Our aim is a volume per atom of 12.301 Å³ for LiH (rock salt), within 0.300 Å³, by choosing the share of Li replaced by Na. We find the right setting through MS2 calculations done with GPAW 26.7.0. We are restricted here to a fixed set of settings, namely 0, 25, 50, 75 and 100 %.

The first run, at 0 %, gives 7.903 Å³. Since the first run sat at an extreme setting and gave too low a value, only one direction is left to search. The next run used 25 %. It gave 9.539 Å³. By a linear estimate through the last two runs, the target lies near 67 %. The run at 75 %, the nearest available setting, gives 12.300 Å³. This is within the tolerance, so the search ends here.